**Search over share of Ga replaced by Al for a target volume per atom in GaN (zinc blende)**

At which share of Ga replaced by Al does GaN (zinc blende) attain a volume per atom of 10.9 Å³, within 0.1 Å³? The question was addressed by a series of PET-OMat-S calculations in UPET. Runs can be carried out at 0, 25, 50, 75 and 100 % and at no other settings.

The first run, at 50 %, gave 11.2 Å³. Being above the target, this value calls for a second run to show which way to go. At 100 %, 10.7 Å³ was obtained. Joining the last two results by a straight line puts the target at roughly 80 %. At 75 %, the nearest available setting, the result was 10.9 Å³. This lies within the tolerance, and the search was completed.